The lattice parameter c of Mg6CuSb (Amm2) is to be brought to 11.224 Å, within 0.007 Å, by a suitable choice of share of Mg replaced by In. The calculations use PET-MAD-S 1.6 in UPET 0.3.1. The choice is limited to 0, 2.08, 4.17 and 8.33 %, since these are the only settings at which runs can be made.

The first run, at 0 %, gives 11.239 Å. The search began at the edge of the available settings, where the result came out too high. This leaves one direction open, and the run with 2.08 % gives 11.202 Å. Since the results for 0 % and 2.08 % bracket 11.224 Å but neither is within the tolerance, no available setting meets the target. The closest result, 11.239 Å, comes from 0 %. A linear estimate between the two puts the target at approximately 0.8 %.